**Crystals of three elements: locating a crystal with a prescribed mean nearest-neighbour distance**

From 10 crystals of three elements, a crystal with a mean nearest-neighbour distance of 2.4169 Å, within 0.0200 Å, was sought. Each candidate was calculated individually with LDA in VASP 6.6.1. The search was guided by the known mean atomic mass of each candidate, given in the table below.

| candidate | mean atomic mass (u) |
|---|---|
| TaNbC2 (R-3m) | 74 |
| Mg3Pd3P4 (P-43m) | 52 |
| FePb2I6 (Fm-3m) | 137 |
| ScInN2 (Cm) | 47 |
| CsCeO2 (P4/mmm) | 76 |
| GeSnTe2 (P4/mmm) | 112 |
| CoRuSi4 (P4/mmm) | 45 |
| Ti2SeS (Pmm2) | 52 |
| AlNi2Mo (Heusler) | 60 |
| Hg2SeS (R3m) | 128 |

For crystals of three elements, previous results indicated that a higher mean atomic mass was mostly accompanied by a larger mean nearest-neighbour distance. This trend was used to choose the next candidate.

The first candidate was ScInN2, for which the mean nearest-neighbour distance came out as 2.0957 Å.

The next candidate, CsCeO2, was chosen for its higher mean atomic mass of 76 u, because the previous value was too low. It gave 2.4191 Å.

With this result, the crystal that was looked for had been found.